Search among crystals that contain antimony for a given density of states near the Fermi level

Target: a density of states near the Fermi level of 0.52 states/eV per atom ± 0.02 states/eV per atom. Candidates: 12 crystals that contain antimony. Method: r2SCAN, VASP, one candidate per run. The table below lists the mean nearest-neighbour distance of each candidate, taken from earlier calculations.

```
candidate     structure  mean nearest-neighbour distance (Å)
In4BiSbP2            Cm                               2.6432
CuPtSb     half-Heusler                               2.6384
InCuAu2Sb          P3m1                               2.7129
In4Sb3As           Cmmm                               3.0853
TiRuSb2O6          C2/m                               1.9958
Pt7Sb             Fm-3m                               2.8249
Ga4Sb3N           P-43m                               2.2928
GaBSbN             P3m1                               1.8642
YSc3Sb4            R-3m                               2.9691
GaCu6Sb            Pmm2                               2.5787
PtSb          NiAs type                               2.7724
Ta3Sb2             R-3m                               2.8661
```

Among crystals that contain antimony, earlier calculations indicate that a larger mean nearest-neighbour distance usually goes with a higher density of states near the Fermi level, and the search is guided accordingly. First to be calculated is InCuAu2Sb, with 0.33 states/eV per atom. Too low. Moving to a larger mean nearest-neighbour distance, the search takes In4Sb3As, whose mean nearest-neighbour distance is 3.0853 Å, and obtains 0.52 states/eV per atom. This crystal is therefore the one sought, and no further candidates are examined.